We seek the pressure at which SiGe (P1) has a mean nearest-neighbour distance of 2.36 Å. A deviation of 0.01 Å is accepted. The mean nearest-neighbour distance is calculated with AM05, using SIESTA 5.4.2. Runs are possible at 0, 2.5, 5 and 10 GPa, and at no other setting.

The search starts at 0 GPa, which gives 2.40 Å. So far the result is too high. It is known that pressure usually brings the atoms closer together. The search therefore moves to 5 GPa. The value there is 2.36 Å. The result is close enough to 2.36 Å. The search is complete after two runs.